In this section I try to find which of 12 crystals of space group P3m1 that contain phosphorus has a minimum direct gap of 1.80 eV to within 0.07 eV, calculating the minimum direct gap of one candidate after another with LDA in ABINIT 10.8.3. These calculations start from crystal structures which had been relaxed with PBEsol beforehand. Since the mean atomic mass is already available for every candidate, it is given in the following table.

| candidate | mean atomic mass (u) |
|---|---|
| NaLi5P2 | 15 |
| Al2BP3 | 26 |
| GaInP2 | 62 |
| GaInBP3 | 48 |
| B2AsP | 32 |
| Al2GaAsP2 | 43 |
| Al3AsP2 | 36 |
| Ga2AsP | 61 |
| Ga3AsP2 | 58 |
| Ca2PCl | 37 |
| ScAlP2 | 33 |
| Al2AsP | 40 |

Previous results for crystals of space group P3m1 that contain phosphorus reveal a tendency for a higher mean atomic mass to accompany a smaller minimum direct gap, and the candidates were chosen with this in mind.

The search begins with Ga2AsP, for which the calculation gives 0.75 eV.

As this is too low, a crystal with a lower mean atomic mass was needed, so Al2AsP (mean atomic mass of 40 u) came next and gave 1.81 eV.

This is close enough to the target of 1.80 eV, so this crystal is the one that was sought, found after two runs.